## Which strain along [001] under uniaxial stress brings the transverse strain of TiSn3Se4S4 (C2/m) to a set value

Using PBEsol in GPAW 26.7.0, we calculate the transverse strain of TiSn3Se4S4 (C2/m) at several values of the strain along [001] under uniaxial stress until it reaches 0.78 %, within 0.07 %. Here the available settings are -2.4, -1.2, +1.2 and +2.4 %, and results exist for no others.

Starting at +2.4 %, the result is −0.65 %.

We know that a crystal that is stretched in one direction usually shrinks across it. With the value so far too low, this tells us to continue with −1.2 %, and that run yields 0.36 %.

Drawing a straight line through the last two results, we expect the target near −2.7 %. We therefore run at −2.4 %, the closest available setting, and obtain 0.75 %.

Since this lies within the tolerance of the target value, we stop here, having made three runs in total.